Control of the density of HfO2 (Pca2_1) through the biaxial strain in the (001) plane

Using RPBE in VASP 6.6.1, we searched for the biaxial strain in the (001) plane at which HfO2 (Pca2_1) has a density of 10.271 g/cm³, within 0.030 g/cm³. Only -3.6, -2.4, -1.2 and 0 % are available as settings for the runs.

A first calculation at -3.6 % yields 10.645 g/cm³.

It is known that stretching a crystal usually lowers its density. The result so far was too high, so the next setting was -2.4 %. This gave 10.470 g/cm³.

From a straight line through the last two results, the target lies at about -1.0 %. At -1.2 %, the closest setting, the value is 10.292 g/cm³.

This is within the tolerance, and the search ends.